Using VASP 6.6.1 and PBE, the work function is calculated for candidates from a set of 14 films that contain zirconium, one at a time, until a value within 0.06 eV of 3.54 eV is found. Table: mean nearest-neighbour distance of each candidate, taken from earlier calculations.

| candidate | crystal structure | film | mean nearest-neighbour distance (Å) |
|---|---|---|---|
| ZrTa2C3(110) | – | 10 Å, Zr at the surface | 2.1988 |
| ZrC(001) | – | 9 Å, Zr at the surface | 2.3035 |
| Zr2Zn(100) | I4/mmm | 6.6 Å | 2.9176 |
| Zr3CN2(001) | I4/mmm | 7.0 Å | 2.2626 |
| Zr2AlN(10-10) | P6_3/mmc | 5.6 Å | 2.3480 |
| ZrHfC2(110) | P4/mmm | 4.7 Å | 2.2143 |
| ZrHfN(010) | Cmmm | 3.8 Å | 2.2002 |
| ZrHfSi2(010) | P2_1/m | 3.8 Å | 2.5752 |
| ZrHfN2(11-20) | P-6m2 | 9.5 Å | 2.1846 |
| Zr3Ti2Si10(001) | – | 9 Å, Ti at the surface | 2.5144 |
| ZrAl3(100) | – | 8 Å, Al at the surface | 2.7825 |
| ZrHfCN(11-20) | P3m1 | 8.0 Å | 2.1807 |
| ZrHf2TaSi4(100) | – | 11 Å, Ta at the surface | 2.6246 |
| ZrP2(010) | Pnma | 3.5 Å | 2.3535 |

In earlier results for films that contain zirconium, crystals with a larger mean nearest-neighbour distance mostly also had a larger work function, and this is used to direct the search. Starting with Zr2Zn(100), the calculation yields a work function of 3.77 eV. Above target. Selecting a smaller mean nearest-neighbour distance: ZrAl3(100), mean nearest-neighbour distance 2.7825 Å, result 4.18 eV. The outcome for ZrAl3(100) does not follow the rule of thumb, so mean nearest-neighbour distance cannot be the only relevant quantity. The search continues with the remaining candidates. Since the value exceeds the target, the search moves to a smaller mean nearest-neighbour distance. Zr3Ti2Si10(001), at 2.5144 Å, gives 4.60 eV. The value for Zr3Ti2Si10(001) deviates from the trend expected from its mean nearest-neighbour distance. Factors other than mean nearest-neighbour distance evidently contribute. The search goes on. To lower the result, ZrHfN2(11-20) is chosen, whose mean nearest-neighbour distance is smaller (2.1846 Å). Its value is 3.81 eV. To lower the result, ZrHfCN(11-20) is chosen, whose mean nearest-neighbour distance is smaller (2.1807 Å). Its value is 3.51 eV. The result agrees with the target of 3.54 eV within the tolerance. This crystal is therefore the one sought, found after five runs.